Finding the biaxial strain in the (110) plane that gives TiN (rock salt) a chosen mean nearest-neighbour distance

Using PET-OMAD-S in UPET, we search for the biaxial strain in the (110) plane that gives TiN (rock salt) a mean nearest-neighbour distance of 2.1067 Å, within 0.0007 Å. At settings other than 0, +1, +2 and +3 %, no runs could be done.

The first run, at 0 %, gives 2.1015 Å.

Up to this point the value was too low. It is known that stretching a crystal usually moves its atoms apart, so the search moved to +1 % and obtained 2.1047 Å.

A straight line through the last two runs reaches the target at about +1.6 %. The nearest available setting is +2 %, which gives 2.1083 Å.

No available setting meets the target. The results for +1 % and +2 % enclose 2.1067 Å, yet both lie outside the tolerance. Of these, +2 % comes closest with 2.1083 Å. Interpolating in a straight line gives about +1.6 % for the setting that would match.